# Finding the pressure that gives CuO (rock salt) the wanted change in volume per atom

For CuO (rock salt), we look for the pressure at which the change in volume per atom comes to −3.5 %, allowing 0.2 % either way. We use PBEsol in Quantum ESPRESSO 7.5 for each calculation. The available settings are 4, 8, 12 and 16 GPa, and runs can only be done at these values.

At 4 GPa, the first calculation gives −1.7 %. Here is what we know so far: the first run used the end of the range, and its value is too high. The remaining settings all lie on one side of it. Trying 8 GPa next, we get −3.5 %. We have hit the target of −3.5 % closely enough, so no more runs are needed. In total the search took two runs.